# Determination of the pressure that yields a target band gap in In2Cu2TeS3 (C2)

Calculations with r2SCAN in VASP are used to find the pressure at which the band gap of In2Cu2TeS3 (C2) is 0.501 eV, within 0.007 eV. Calculations can be carried out only at 0, 1, 2, 3 and 4 GPa.

The search begins at 0 GPa, where the value is 0.356 eV. The search began at an extreme of the available settings. The value obtained there was too low, which leaves only settings on one side. Of these, 1 GPa is taken next and gives 0.396 eV. A linear estimate from the last two runs gives about 3.6 GPa. Since 4 GPa is the nearest available setting, it is used next, yielding 0.505 eV. The result is within the tolerance, so the search is complete after three runs.